## Search among crystals that contain tin for a given density of states near the Fermi level

Among 9 crystals that contain tin, the workflow seeks one with a density of states near the Fermi level within 0.020 states/eV per atom of 0.219 states/eV per atom, calculating the density of states near the Fermi level with PBEsol in VASP for one candidate at a time. The structures were relaxed beforehand with PBE+D3(BJ).

Known mean atomic mass for all candidates:

| candidate | structure | mean atomic mass (u) |
|---|---|---|
| Ge3SnC4 | P3m1 | 48.08 |
| VSnTe4 | P3m1 | 113.34 |
| Sn3Te2Se4 | P-3m1 | 103.02 |
| VSn2Se3S3 | P3m1 | 69.05 |
| NbSnSe2S2 | Pm | 72.28 |
| TiSnPbC | Pmm2 | 96.45 |
| TaSnTe4 | P3m1 | 135.01 |
| HfSnSe2S2 | Cm | 86.54 |
| NbSnTe4 | P3m1 | 120.34 |

Among crystals that contain tin, earlier results show that a higher mean atomic mass mostly goes with a higher density of states near the Fermi level. This guides the choice of candidates.

1. First, VSnTe4 is calculated. Its density of states near the Fermi level is 0.756 states/eV per atom.
2. The result lies above the target, so the search moves to a lower mean atomic mass. Ge3SnC4, at 48.08 u, gives 0.227 states/eV per atom.

The crystal therefore meets the target 0.219 states/eV per atom, which completes the search.